This memo describes a search for the strain along [110] under uniaxial stress at which Pb4Te3Se (Pm-3m) has a density of 8.302 g/cm³, with a tolerance of 0.005 g/cm³. The calculations use PBEsol in VASP 6.6.1. Only the following settings can be evaluated: -2, -1, 0, +1 and +2 %.

The starting point is 0 %. The result there is 8.312 g/cm³. The value so far is too high. Since stretching a crystal usually lowers its density, the next run uses +1 %, which gives 8.287 g/cm³. The target of 8.302 g/cm³ lies between the results for the neighbouring settings 0 % and +1 %, but neither result is within the tolerance. The closest is 0 %, with 8.312 g/cm³. A straight line between the two results reaches the target at about +0.4 %.